Our goal is a crystal with a refractive index of 2.39, within 0.02, among 8 crystals that contain titanium. With PBE in VASP, we calculate one candidate at a time until we find one.

The following table shows the minimum direct gap for each candidate, as obtained in earlier calculations.

| candidate | structure | minimum direct gap (eV) |
|---|---|---|
| TiCoSb | half-Heusler | 1.704 |
| BaCaTi2O6 | Amm2 | 2.619 |
| Ti2GePbO6 | I4mm | 2.567 |
| La2MgTiO6 | R-3 | 3.267 |
| TiO2 | P3_121 | 3.400 |
| K3TiF7 | P4/mbm | 3.189 |
| TiGeO4 | I4_1md | 1.337 |
| Ca2ZrTiO6 | I4/m | 2.871 |

For crystals that contain titanium, earlier results suggest that a larger minimum direct gap mostly goes with a lower refractive index. This trend helps us decide which candidate to try next.

We begin the search with Ca2ZrTiO6, obtaining a refractive index of 2.32.

Because the value is below the target, we look for a smaller minimum direct gap and take BaCaTi2O6 (2.619 eV). Its result is 2.38.

This crystal is therefore the one we were looking for, and the search ends here.